The question is at which strain along [001] under uniaxial stress the uniaxial stress of Ta7WSi2C6 (Cm) reaches −2.0 GPa, within 0.4 GPa. Calculations with MACE-MPA-0 in MACE answer it. The set of accessible settings is limited to -1.6, -0.8, +0.8 and +1.6 %.

The search starts at +1.6 %. The result is 3.6 GPa.

The current value is too high. It is known that more stretching needs more tensile stress. The next setting is chosen on that basis. The run uses −0.8 %. It gives −1.9 GPa.

The condition is fulfilled. No further runs are needed.